At which biaxial strain in the (110) plane does the mean nearest-neighbour distance of MnZn (CsCl type) reach 2.5456 Å, within 0.0002 Å? Calculations with WC in SIESTA are used to find out. Results can be obtained at -1, 0, +1 and +2 %, but not at intermediate settings.

Run one is made at 0 % and gives 2.5445 Å. The current result is too low, and stretching a crystal usually moves its atoms apart. This points to +2 % as the next setting. The run there gives 2.5455 Å. With the target at 2.5456 Å, the result falls within the tolerance. The search therefore stops.